# Picking one of the films that contain mercury by its band gap

Our task is to find a crystal. It should have a band gap of 0.788 eV, within 0.060 eV. The candidates are 12 films that contain mercury, and we calculate them one by one with PBEsol in VASP.

Earlier calculations give the mean nearest-neighbour distance of each candidate. The table below lists these values.

```
candidate          crystal structure                    film  mean nearest-neighbour distance (Å)
LiZn2Hg(0001)                      –  7 Å, Zn at the surface                               2.7734
K2HgO2(100)                   I4/mmm                   7.8 Å                               2.1761
HgPt3(111)                Cu3Au type                  11.5 Å                               2.7906
Na4HgP2(11-20)                  R-3m                   7.5 Å                               2.6231
Be3HgSe2S2(11-20)                R3m                   9.1 Å                               2.1690
Mg2ZnHgSe4(010)                   Cm                   8.4 Å                               2.4775
Hg2TeSe(110)                  Pmc2_1                  11.6 Å                               2.6607
HgZnTe2(11-20)                  P3m1                   6.7 Å                               2.6367
LiAu2Hg(0001)                      –  7 Å, Au at the surface                               2.7714
ZnHg4Te5(11-20)                  R3m                   9.1 Å                               2.7163
ZnHg2Te2S(010)                  Imm2                   6.6 Å                               2.5752
MgHg2(001)                    I4/mmm                   8.8 Å                               3.0009
```

Here is a useful pattern from earlier results. Among films that contain mercury, the band gap is mostly smaller when the mean nearest-neighbour distance is larger. This guides the search.

1. Our first choice is HgZnTe2(11-20). For it we obtain 1.547 eV.
2. The value lies above the target. The next candidate should have a larger mean nearest-neighbour distance. MgHg2(001) has 3.0009 Å, and it gives 0.000 eV.
3. A linear estimate from the last two results places the target near a mean nearest-neighbour distance of 2.8154 Å. The closest remaining candidate is HgPt3(111), at 2.7906 Å, giving 0.000 eV.
4. This result is too low. So we pick a crystal with a smaller mean nearest-neighbour distance. We choose ZnHg4Te5(11-20), whose mean nearest-neighbour distance is 2.7163 Å. It gives 0.775 eV.

That is a match. The crystal meets the target of 0.788 eV, and the search ends after four runs.